At which pressure does the band gap of WO3 (P4/ncc) equal 2.881 eV, within 0.020 eV? Calculations with HSE06@PBE in GPAW settle it. Relaxation of the structures was done first, with PBEsol. Settings are fixed in advance. They are 0, 2, 4 and 8 GPa, and runs are possible at these only.

A first calculation at 8 GPa gives 2.929 eV. Run one sat at the edge of the available settings. It came out too high. The remaining candidates all lie on one side. Next is 2 GPa. Its value is 2.759 eV. The results at 2 GPa and 8 GPa bracket the target. So 4 GPa, which lies between, is tried next. It gives 2.845 eV. The target, 2.881 eV, sits between two neighbouring settings. These are 4 GPa and 8 GPa. Each result is outside the tolerance. 4 GPa gives the nearer value, 2.845 eV. Interpolating between them gives roughly 5.7 GPa.

The following table gathers every run from the text. Each appears in the order it was made.

| pressure (GPa) | band gap (eV) |
|---|---|
| 8 | 2.929 |
| 2 | 2.759 |
| 4 | 2.845 |